The aim is to find the biaxial strain in the (0001) plane at which the minimum direct gap of InGeTe3 (R-3) reaches 1.26 eV, within 0.02 eV. Calculations with HSE06+D3 in VASP are used to answer this. Only the settings -4.5, -3, -1.5 and 0 % were available for the runs.

The search begins at 0 %, with a result of 1.30 eV.

The opening run sat at one end of the available settings, and the value it produced was too high. The remaining candidates all lie on one side, so −3 % comes next. Its result is 0.95 eV.

The runs at −3 % and 0 % lie on either side of the target, so −1.5 % is calculated next. This gives 1.20 eV.

Both neighbouring settings, −1.5 % and 0 %, miss the tolerance, although the target of 1.26 eV lies between their results. The search therefore reports 0 % as the closest, with 1.30 eV. Interpolating linearly between the two results gives an estimate of about −0.6 %.

Each run mentioned above appears in the table that follows, in the order in which it was performed.

```
strain (%)  minimum direct gap (eV)
0                              1.30
−3                             0.95
−1.5                           1.20
```